This section looks for the biaxial strain in the (0001) plane at which AlInAs2 (R3m) has a volume per atom of 27.2 Å³. A deviation of 0.1 Å³ is allowed. The calculations use PW91 in SIESTA. Results can be computed for -1, 0, +1 and +2 %, but not for any other setting.

A first run is made at 0 %. It gives 26.8 Å³. So far the result is too low. Since stretching a crystal usually gives it more volume, the next setting should be +2 %. The run with +2 % gives 27.6 Å³. A straight line through the last two runs reaches the target at about +1.0 %. The nearest available setting is +1 %. It gives 27.2 Å³. This result is within the tolerance of the target. The search ends here.

The next table summarizes the runs. Each row is one run, in the order it was made.

<table>
<tr><th>strain (%)</th><th>volume per atom (Å³)</th></tr>
<tr><td>0</td><td>26.8</td></tr>
<tr><td>2</td><td>27.6</td></tr>
<tr><td>1</td><td>27.2</td></tr>
</table>